Determination of the biaxial strain in the (10-10) plane that yields a target in-plane stress in MgZn5O6 (R3)

Calculations with MACE-MPA-0+D3(BJ) in MACE are used to find the biaxial strain in the (10-10) plane at which the in-plane stress of MgZn5O6 (R3) is -2.25 GPa, within 0.50 GPa. Within the present scheme, calculations are possible exclusively at -3, -1.5, +1.5 and +3 %.

Starting at +1.5 %, the calculation returns 2.77 GPa. The current value is too high. It is known that more stretching needs more tensile stress. The search therefore moves to -3 %, which yields -4.47 GPa. The straight line through the two most recent results meets the target at roughly -1.6 %. At -1.5 %, the nearest setting that can be used, the calculation gives -2.48 GPa. With this result inside the tolerance, the search ends.